**Identifying a crystal with a given Young's modulus among crystals with the half-Heusler structure**

Which of the 14 crystals with the half-Heusler structure has a Young's modulus of 198.62 GPa, within 10.00 GPa? To answer this, candidates were calculated one after another with PBEsol in VASP.

Values of formation energy for each candidate, taken from earlier calculations, are listed below.

```
candidate  formation energy (eV/atom)
NbFeP                         -0.7970
NbPtSi                        -0.4246
LiMgSb                        -0.3783
HfNiGe                        -0.8050
VFeP                          -0.8024
YPtAs                         -1.1388
ZrNF                          -2.4188
ZnAlAu                        -0.2864
LiAlSi                        -0.2145
NbRhSi                        -0.6747
LuPdSb                        -1.0769
LiHgAs                        -0.3449
ZrPtSi                        -1.0679
BaSrGe                        -0.4849
```

For crystals with the half-Heusler structure, previous calculations indicate that those with a higher formation energy mostly have a lower Young's modulus, and the next candidate was chosen on this basis.

ZnAlAu was calculated first, with a Young's modulus of 48.83 GPa.

To raise the value, a candidate with a lower formation energy was selected. LuPdSb, with -1.0769 eV/atom, gave 129.17 GPa.

The result lies below the target. The next candidate, YPtAs, has a lower formation energy (-1.1388 eV/atom) and gave 101.84 GPa.

The calculation for YPtAs moved the result in the wrong direction, showing that other factors besides the formation energy play a part. The search went on. Since the value was too low, ZrNF was calculated next, its formation energy of -2.4188 eV/atom being lower. The result was 194.74 GPa.

As the value lies within the tolerance, this is the crystal sought, found after four runs.